I looked for a crystal among 12 crystals of four elements whose elastic constant C13 is 99.87 GPa, allowing 5.00 GPa either way, using LDA in VASP on one candidate at a time.

The formation energy of each candidate is known from earlier calculations:

| candidate | formation energy (eV/atom) |
|---|---|
| ZnCdSn2O6 (R3) | -1.8111 |
| ScTaSi2O8 (I-4m2) | -3.3771 |
| ScZnAlO4 (R3m) | -3.1307 |
| Li5AlTeN2 (P4/mmm) | -0.7383 |
| Ba2TaFeO6 (P4/mmm) | -2.9287 |
| Li5GaTeN2 (P4/mmm) | -0.6167 |
| NaVSeS (P-6m2) | -1.0748 |
| Be3CdSe3S (R3m) | -0.7383 |
| La2ScAlO6 (P4/mmm) | -3.7465 |
| ScAlGaN3 (P3m1) | -1.3804 |
| Li5InTeN2 (P4/mmm) | -0.5392 |
| Mg2ZnCdO4 (P3m1) | -2.1991 |

For crystals of four elements, earlier results suggest that the elastic constant C13 is mostly lower when the formation energy is higher. I pick the next candidate with this in mind.

1. I start with La2ScAlO6, which gives 106.65 GPa.
2. To bring the value down I go to a higher formation energy: ScTaSi2O8 at -3.3771 eV/atom gives 160.28 GPa.
3. The result for ScTaSi2O8 moved away from the target, against the rule of thumb, so the formation energy is not all that counts. I continue the search. To bring the value down I go to a higher formation energy: ZnCdSn2O6 at -1.8111 eV/atom gives 105.84 GPa.
4. Going by a straight line through the last two results, the target lies near a formation energy of -1.6394 eV/atom. The closest remaining candidate is ScAlGaN3, at -1.3804 eV/atom, which gives 104.19 GPa.

The result is close enough to 99.87 GPa, which makes this the crystal I was after.